Which of 13 crystals that contain indium has a longitudinal speed of sound of 3.0 km/s within 0.1 km/s? Longitudinal speed of sound is calculated one candidate at a time with PET-OMat-S in UPET.

Below are the mean nearest-neighbour distances of all candidates, as calculated earlier.

```
candidate     structure  mean nearest-neighbour distance (Å)
AlGa4InAs3P3         P1                                2.433
In2WMoAs2          C2/m                                2.750
Nb15In            Pm-3m                                2.851
AlGa2In2N5        I-4m2                                2.004
InBiN2             R-3m                                2.429
In2Ni6BiSb         Pmm2                                2.527
Al2InP3            P3m1                                2.406
NaInTe2            R-3m                                3.094
InAlN2             P3m1                                1.967
YScIn2N4           Pmm2                                2.320
Ga2InAsP2            Cc                                2.440
GaIn2P3           I-4m2                                2.493
AlIn3Co2Ni2        I4mm                                2.625
```

Earlier results for crystals that contain indium show that a larger mean nearest-neighbour distance mostly goes with a lower longitudinal speed of sound. This guides the choice of candidates.

Ga2InAsP2 first. Its longitudinal speed of sound comes out as 5.0 km/s. The value is above the target, so the next candidate has a larger mean nearest-neighbour distance. This is NaInTe2 (3.094 Å), which gives 3.0 km/s. Match found after two runs: this crystal meets 3.0 km/s within tolerance.